Among 9 crystals of space group I4/mmm, we look for one whose volume per atom equals 9.87 Å³ to within 0.30 Å³. The volume per atom is calculated with PBE in Quantum ESPRESSO 7.5, one candidate after another. The table below lists the mean atomic mass of every candidate, which is known in advance.

| candidate | mean atomic mass (u) |
|---|---|
| Li2PdH4 | 18 |
| HfPd2 | 130 |
| Ba2SrSn4PbO12 | 62 |
| Ta3W2C5 | 97 |
| AgW4 | 169 |
| CoPd2Si6 | 49 |
| Zr4HfTi2WN8 | 58 |
| Co4RuSi10 | 41 |
| Mg2ZnO3 | 27 |

Since earlier results for crystals of space group I4/mmm mostly pair a higher mean atomic mass with a larger volume per atom, we can use the mean atomic mass to steer the search among these candidates. Beginning with Ta3W2C5, we find a volume per atom of 10.91 Å³. Since the result is too high, Ba2SrSn4PbO12 comes next. Its mean atomic mass of 62 u is lower. The calculation gives 14.20 Å³. Contrary to the rule of thumb, Ba2SrSn4PbO12 took us further from the target, which shows that the mean atomic mass does not decide everything. The search goes on. Since the result is too high, Mg2ZnO3 comes next. Its mean atomic mass of 27 u is lower. The calculation gives 9.81 Å³. Since this is within the tolerance of the target, this crystal is the one we were looking for.